Locating a desired transverse speed of sound among crystals that contain gallium

Calculations with PET-MAD-S 1.6 in UPET 0.3.1, performed for one candidate at a time, were used to find which of 14 crystals that contain gallium has a transverse speed of sound of 4.7 km/s, within 0.1 km/s. For every candidate, the mean atomic mass is available beforehand, as listed below.

```
candidate	structure	mean atomic mass (u)
Al4Ga2AsN5	Cm	32.7
Ga2In2Sb2AsP	Cm	89.8
YGa3N4	P-43m	44.3
Na3LiGa4S8	P-4	38.2
LiGa	Fd-3m	38.3
AlGaW2B2	C2/m	81.0
Sc2AlGaN4	Cm	30.3
GaInSb2	P3m1	107.0
GaIn4Sb5	Cm	113.8
GaSe	rock salt	74.3
AlGaB2As4	P-42m	52.3
Al2GaIn4As7	C2	79.1
AlGa3SbP3	Pmm2	56.4
Y6ZnGaC2	Fm-3m	69.3
```

Guided by earlier results for crystals that contain gallium, candidates were chosen on the basis that a higher mean atomic mass mostly goes with a lower transverse speed of sound among them.

With YGa3N4 as the first candidate, the transverse speed of sound is 3.4 km/s.

Being too low, the value calls for a lower mean atomic mass. For Sc2AlGaN4, with 30.3 u, the result is 5.4 km/s.

From the last two results, a straight line meets the target at a mean atomic mass of roughly 35.2 u. Among those left, Al4Ga2AsN5 is nearest with 32.7 u, and its result is 4.8 km/s.

Accordingly, this is the crystal being sought, found after three runs.